Which of 9 crystals with the rock-salt structure reaches a lattice thermal conductivity at 300 K of 3.2 W/(m K) within 0.4 W/(m K)? We answer this by calculating each candidate in turn with PBEsol in VASP.

From earlier calculations, the transverse speed of sound of each candidate is known:

```
candidate,transverse speed of sound (km/s)
NaBr,1.946
BaS,2.420
CaSe,2.983
ZnO,3.163
BaTe,1.840
SrTe,2.099
BaSe,2.112
MgS,4.523
MgTe,2.602
```

The search draws on earlier results for crystals with the rock-salt structure, in which the lattice thermal conductivity at 300 K is mostly higher where the transverse speed of sound is higher.

The first candidate is ZnO, and its lattice thermal conductivity at 300 K comes out as 9.6 W/(m K). Too high. The next candidate, NaBr, has a lower transverse speed of sound (1.946 km/s) and yields 2.9 W/(m K). With this result the search finds its crystal and stops after two runs.